We want the biaxial strain in the (001) plane at which VWC2 (Pmm2) has a mean nearest-neighbour distance of 2.1345 Å, give or take 0.0030 Å. To find it we run r2SCAN calculations with GPAW. Now, runs can be done at -4.5, -3, -1.5 and 0 %, but not at any other setting.

Beginning at −4.5 %, the result is 2.0974 Å. What we have so far is too low. Physics helps here: stretching a crystal usually moves its atoms apart. Following that, the next setting is −3 %, and it gives 2.1161 Å. The linear estimate from the last two runs is about −1.5 %. We take −1.5 %, as close as we can get, which gives 2.1346 Å. This lands close enough to 2.1345 Å, so we are done after three runs.